Here is how I searched 14 films with (100) faces that contain tellurium for an ionisation energy of 5.06 eV, within 0.03 eV. The runs used PBEsol in VASP 6.6.1, one candidate at a time.

The table lists the band gap of every candidate. These values come from earlier calculations.

```
candidate	crystal structure	film	band gap (eV)
Tl2FeGeTe4(100)	I-42m	8.2 Å	0.292
Cd2TeSe(100)	Pmn2_1	6.7 Å	1.752
MgZn2Hg2Te5(100)	I-4m2	8.9 Å	1.022
Zn5TeSeS3(100)	Imm2	3.9 Å	1.782
Pb3TeSeS(100)	I4mm	6.5 Å	0.436
Cd4HgTe5(100)	Imm2	4.6 Å	1.803
Mg2Zn3Te5(100)	Imm2	4.4 Å	2.561
Hg5TeSe2S2(100)	Imm2	6.5 Å	0.478
Zn5TeSe2S2(100)	Imm2	6.0 Å	1.406
Mg3TeSeS(100)	Imm2	8.5 Å	2.145
MgHg2Te3(100)	I-4m2	4.6 Å	1.478
Hg5Te4S(100)	Imm2	9.1 Å	0.674
NaLiGa2Te4(100)	I-4	16.9 Å	1.474
HgCdTe2(100)	Pmn2_1	4.6 Å	1.905
```

Earlier results for films with (100) faces that contain tellurium show that those with a larger band gap mostly have a higher ionisation energy. I used that to pick the next candidate. MgHg2Te3(100) came first, with a result of 5.28 eV. That is too high, so I picked a crystal with a smaller band gap: MgZn2Hg2Te5(100), at 1.022 eV. It gave 5.06 eV. This one fits, so I stopped here.